**Candidates among crystals of two elements for a specified band gap**

I search 8 crystals of two elements for a band gap of 2.380 eV ± 0.200 eV, calculating one candidate after another with G0W0@PBE in VASP. Before these calculations, all structures were relaxed with r2SCAN+rVV10.

Each candidate's mean atomic mass is known in advance. The table gives it.

| candidate | mean atomic mass (u) |
|---|---|
| PbSe (Cmcm) | 143 |
| BN (P6_3/mmc) | 12 |
| GeF2 (P2_12_12_1) | 37 |
| AlN (P6_3/mmc) | 20 |
| BaO (P4/nmm) | 77 |
| PbSe (rock salt) | 143 |
| PtS2 (CdI2 type) | 86 |
| GaN (P6_3/mmc) | 42 |

Guide for the choice: in earlier results for crystals of two elements, crystals with a higher mean atomic mass have mostly had a smaller band gap.

Starting with PbSe (rock salt), I obtain 0.668 eV. Since the value falls short, I move to a lower mean atomic mass and choose PtS2 (86 u). The result is 1.208 eV. Too low. I pick GaN, with a lower mean atomic mass of 42 u, and get 2.490 eV. This crystal meets the target, which ends the search after three runs.